Finding the strain along [11-20] under uniaxial stress that gives Se (P3_121) a target density

Goal: a density of 5.713 g/cm³ for Se (P3_121), within 0.006 g/cm³, by varying the strain along [11-20] under uniaxial stress. All runs use LDA in CP2K 2026.2. Each run must use one of the following settings: -2, -1, 0, +1 and +2 %.

At −2 %, the first calculation gives 5.743 g/cm³. The value is too high, and stretching a crystal usually lowers its density. The next setting is therefore 0 %, with a result of 5.686 g/cm³. The last two runs give a linear estimate of about −0.9 %, so the next run is at −1 %, the nearest available setting. It gives 5.714 g/cm³. The result lies within the tolerance of the target, and the search stops after three runs.